Task: find the biaxial strain in the (001) plane at which the mean nearest-neighbour distance of Zn2SeS (P-4m2) reaches 2.3515 Å, within 0.0010 Å. Each trial is a PBEsol calculation in GPAW 26.7.0. Runs can only be set up at the following settings: -3, -2, -1 and 0 %.

At -3 %, the first run gives 2.3386 Å. So far the result is too low, and it is known that stretching a crystal usually moves its atoms apart. The search therefore continues with -2 % and obtains 2.3449 Å.

A straight line through the last two runs reaches the target at about -1.0 %. The nearest available setting is -1 %, which gives 2.3513 Å. The target of 2.3515 Å is now met within the tolerance, and the search is complete.